Tuning the lattice parameter a of AlCuO2 (P6_3/mmc) through the pressure

At which pressure does the lattice parameter a of AlCuO2 (P6_3/mmc) come to 2.7584 Å, within 0.0050 Å? Calculations with rigid-ion Morse in LAMMPS 22 Jul 2025 answer this. Results are available for 0, 5, 10 and 15 GPa, and nowhere in between.

The first run, at 5 GPa, gives 2.8024 Å. It is known that pressure usually shortens the lattice parameters. With the current value too high, the next setting is 15 GPa, and it gives 2.7479 Å. Between 5 GPa and 15 GPa the value passes the target. A run at 10 GPa, in that range, gives 2.7738 Å. Although the target of 2.7584 Å lies between the results for 10 GPa and 15 GPa, no available setting reaches it within the tolerance. These two settings are neighbours. The closest result belongs to 15 GPa, at 2.7479 Å, and interpolating linearly gives about 13.0 GPa for the target.

The table below lists every run described above, in the order in which they were made.

```
pressure (GPa),a (Å)
5,2.8024
15,2.7479
10,2.7738
```